There are 11 crystals with the zinc-blende structure to choose from. We want one whose bulk modulus is 70.67 GPa, within 7.00 GPa, and we calculate one candidate at a time with SevenNet-0 in SevenNet.

We start from values found in earlier calculations. The following table gives the volume per atom for each candidate.

| candidate | volume per atom (Å³) |
|---|---|
| RbF | 31.196 |
| BP | 11.636 |
| HgSe | 30.865 |
| ZnS | 20.246 |
| BN | 5.927 |
| GaN | 11.742 |
| AlN | 10.649 |
| SnC | 16.443 |
| InSb | 36.511 |
| InBi | 40.168 |
| CuSe | 20.849 |

In earlier results for crystals with the zinc-blende structure, crystals with a larger volume per atom mostly show a lower bulk modulus. The choice of candidate follows this trend. We begin with InSb. Its bulk modulus comes out as 37.79 GPa. Too low. To bring the value up, we move to a smaller volume per atom. The next candidate is RbF with 31.196 Å³, and it gives 21.30 GPa. The rule of thumb fails for RbF. Its result lies further from the target, so the volume per atom does not tell the whole story. We go on. We are below the target, so the next crystal should have a smaller volume per atom. HgSe fits, with 30.865 Å³, and gives 41.86 GPa. The result falls short of the target. So we look for a smaller volume per atom and take CuSe, with 20.849 Å³. Its result is 71.53 GPa. That is close enough to 70.67 GPa, and the search ends with this crystal.